Finding the strain along [010] under uniaxial stress that gives SiGe (Ama2) a chosen uniaxial stress

We want to find the strain along [010] under uniaxial stress at which SiGe (Ama2) has a uniaxial stress of -1.046 GPa, with a tolerance of 0.200 GPa. To do this, we run PBE calculations in SIESTA 5.4.2 at several settings. The available settings are -2, -1, +1 and +2 %. Any answer therefore has to be one of these values.

The first run, at +2 %, gives 2.116 GPa. The result so far is too high. Since more stretching needs more tensile stress, the next setting should lie on the side that corrects this, so we ran +1 %, which gave 1.091 GPa. Drawing a straight line through the last two results, we expect the target near -1.1 %. We take the closest setting we can, -1 %, and get -0.969 GPa. This meets the target within the tolerance, and the search stops here. All together, three runs were made.